**Finding the biaxial strain in the (0001) plane that gives ZrHfTiPb3O9 (P3m1) a target density**

For ZrHfTiPb3O9 (P3m1) we ask which biaxial strain in the (0001) plane gives a density of 8.699 g/cm³ within 0.020 g/cm³. The answer comes from a series of r2SCAN calculations carried out in GPAW. Only -1, 0, +1 and +2 % can be chosen as settings for a run.

We start at +2 % and obtain 8.471 g/cm³. The value so far is too low. Since stretching a crystal usually lowers its density, the next run uses +1 %, which gives 8.579 g/cm³.

A linear estimate from the last two runs puts the target near -0.1 %. We run at 0 %, the closest available setting, and get 8.689 g/cm³. This is close enough to 8.699 g/cm³, so the search is complete after three runs.